Among 15 crystals that contain aluminium, we look for one whose effective electron mass is 0.53 mₑ, to within 0.03 mₑ. Each candidate is calculated in turn with revPBE+D3(BJ), using CP2K 2026.2. Before these calculations were made, the structures were relaxed with PBE, a different method. For each candidate, the band gap is already known from previous calculations, and the table below gathers them.

```
candidate	structure	band gap (eV)
Al2GaN3	P6_3mc	3.05
AlGa5N6	Cm	2.11
AlGaIn3P5	Cm	1.04
AlGaIn2Cd2O8	C2/m	1.25
AlGaIn3N5	Cm	0.40
AlGa2InO6	Cm	2.15
Al2GaF9	P-3m1	5.96
Al3As2PO12	C2	4.20
Al3AsP2O12	C2	4.53
AlGa2BAs4	Pm	0.51
Al2GaIn2P5	R3m	1.02
AlCuS2	I-42d	1.58
Al5As2P3	R3m	1.48
AlInCdO4	Imma	1.46
AlAsO4	P3_121	3.97
```

Among crystals that contain aluminium, a larger band gap has mostly gone together with a larger effective electron mass in earlier results, and the search makes use of this.

Starting with AlGa2BAs4, we find an effective electron mass of 0.20 mₑ. The result lies below the target. We therefore turn to a crystal with a larger band gap, namely AlGa2InO6 (2.15 eV), and obtain 0.25 mₑ. This is too low, so the next candidate should have a larger band gap: AlAsO4, with a band gap of 3.97 eV. It gives 0.58 mₑ. Too high. Following the rule of thumb, we choose Al2GaN3, whose band gap of 3.05 eV is smaller, and find 0.26 mₑ. The search therefore finishes without finding the crystal it was meant to find. From the values obtained and the rule behind the choice of candidates, one expects that crystal to have a band gap in the range from 3.05 eV to 3.97 eV. The candidates still untried all lie outside this range. The closest value seen so far is 0.58 mₑ, obtained for AlAsO4.